For RbAuSe (Cmcm), the aim is a mean nearest-neighbour distance of 2.775 Å, within 0.001 Å, and the biaxial strain in the (001) plane needed for it is sought through calculations with PBEsol in Quantum ESPRESSO. Runs could be performed at 0, +1.5, +3 and +4.5 % and at no other settings.

The first run, at +4.5 %, gives 2.787 Å. The value so far was too high. Since stretching a crystal usually moves its atoms apart, the next run moved to +3 %, which gave 2.785 Å. The last step went the right way but not far enough, so the next run is at +1.5 %, further on. It gives 2.775 Å. Since this is within the tolerance of the target value, the search was complete after three runs.